14 crystals that contain phosphorus. Looking for a lattice thermal conductivity at 300 K of 39 W/(m K) (within 2 W/(m K)). One calculation per candidate, PET-OMAD-S in UPET.

Known from earlier runs: the transverse speed of sound of each candidate. See the table.

```
candidate,transverse speed of sound (km/s)
AlP (wurtzite),4.139
In2AsP (I-42d),2.345
B2PN (Pmn2_1),7.500
AlGa4P5 (I-4m2),3.412
Ga3InP4 (P-43m),2.989
Ga4SbAsP2 (I-42m),2.823
AlGa2In2P5 (R3m),2.975
AlGa2InP4 (P-4m2),3.120
GaAlP2 (I-42d),3.672
AlIn2P3 (I-4m2),2.870
AlIn3P4 (P-43m),2.732
Ga3AsP2 (P3m1),3.043
In2BP3 (I-4m2),2.844
Al2InAsP2 (Cm),3.067
```

For crystals that contain phosphorus, a higher transverse speed of sound mostly goes with a higher lattice thermal conductivity at 300 K. That is from earlier results. We use it to pick the next candidate.

Run 1 is AlP. Its lattice thermal conductivity at 300 K comes out at 73 W/(m K).

Over target, so lower transverse speed of sound next. Candidate In2AsP, transverse speed of sound 2.345 km/s. Result: 32 W/(m K).

From the last two results, a straight line points to a transverse speed of sound of about 2.651 km/s. Ran AlIn3P4 (2.732 km/s): 31 W/(m K).

AlIn3P4 does not follow the rule. Other factors besides transverse speed of sound matter. Going on. Under target, so higher transverse speed of sound next. Candidate AlGa2InP4, transverse speed of sound 3.120 km/s. Result: 29 W/(m K).

Wrong direction with AlGa2InP4, despite its transverse speed of sound. Keep searching. Under target, so higher transverse speed of sound next. Candidate GaAlP2, transverse speed of sound 3.672 km/s. Result: 39 W/(m K).

This is the crystal we were looking for. The search ends.